Which of 12 crystals that contain zinc has a minimum direct gap of 3.41 eV, within 0.10 eV? To answer this, we run PBEsol calculations in Quantum ESPRESSO 7.5, one candidate at a time. The following table gives the mean atomic mass for each candidate, which is known before the search.

| candidate | structure | mean atomic mass (u) |
|---|---|---|
| NaZnHBr2 | Pmmm | 50 |
| MgZn4Cd3O8 | P3m1 | 47 |
| Ta2Zn2O7 | Fd-3m | 55 |
| MgZnSi2O6 | Cm | 24 |
| Zn4Hg2Te4SeS | C2 | 107 |
| ZnO | R3m | 41 |
| ZnCd3Se2S2 | R3m | 78 |
| Zn2MoSiO7 | Cm | 33 |
| Zn2Cd2TeSe3 | Cm | 90 |
| ZnTl2GeSe4 | I-42m | 108 |
| Li2ZnGeO4 | C2/m | 27 |
| ZnAg2O4 | I4_1/amd | 49 |

Among crystals that contain zinc, a higher mean atomic mass mostly goes with a smaller minimum direct gap, according to earlier results. This guides which candidate I pick next.

Our first calculation treats Zn2Cd2TeSe3 and gives a minimum direct gap of 0.29 eV.

With the result below the target, we turn to a lower mean atomic mass. The candidate Li2ZnGeO4 has a mean atomic mass of 27 u and gives 2.87 eV.

Since the last value is too low, the next candidate is MgZnSi2O6, with a lower mean atomic mass of 24 u. We obtain 3.47 eV.

The search stops here, after three runs, because this crystal meets the target closely enough.